Selecting one of the crystals that contain arsenic by its band gap

Among 11 crystals that contain arsenic, we seek one whose band gap is 1.48 eV, to within 0.06 eV. Each candidate is calculated in turn with PBE+D3, using CP2K. The crystal structures used here had previously been relaxed with PBE. The mean atomic mass of each candidate is already known and is listed below.

<table>
<tr><th>candidate</th><th>mean atomic mass (u)</th></tr>
<tr><td>Al2Ga2Sb3As (Fmm2)</td><td>79.2</td></tr>
<tr><td>Ga2AsP (C2/m)</td><td>61.3</td></tr>
<tr><td>AlGa4Sb3AsP (P1)</td><td>77.7</td></tr>
<tr><td>B4As3N (Pmm2)</td><td>35.3</td></tr>
<tr><td>Al6GaAs6P (Imm2)</td><td>50.9</td></tr>
<tr><td>Al4As3P (Pc)</td><td>45.5</td></tr>
<tr><td>Ga2AsP (R3m)</td><td>61.3</td></tr>
<tr><td>Al2Ga3As3P2 (R3m)</td><td>55.0</td></tr>
<tr><td>Al4AsP3 (R3m)</td><td>34.5</td></tr>
<tr><td>GaInSbAs (P3m1)</td><td>95.3</td></tr>
<tr><td>GaInAs2 (C2)</td><td>83.6</td></tr>
</table>

Earlier results for crystals that contain arsenic show that those with a higher mean atomic mass mostly have a smaller band gap. This guides the choice of the next candidate. The first candidate is GaInSbAs. Its band gap comes out as 0.00 eV. This is too low, so a crystal with a lower mean atomic mass is taken next: Al4As3P, with a mean atomic mass of 45.5 u. It gives 1.50 eV. The result matches the target of 1.48 eV within the tolerance, so this is the crystal we were looking for.